Using VASP and PBEsol, we sought the strain along [100] under uniaxial stress at which the transverse strain of LiScAs2O7 (C2) comes to -0.56 %, with a tolerance of 0.06 %. No setting other than -2.4, -1.2, +1.2 and +2.4 % can be run.

The run at +1.2 % comes first and gives -0.29 %.

The value so far is too high. Since a crystal that is stretched in one direction usually shrinks across it, the next setting is +2.4 %, which gives -0.59 %.

The target, -0.56 %, is met within tolerance, and the search ends.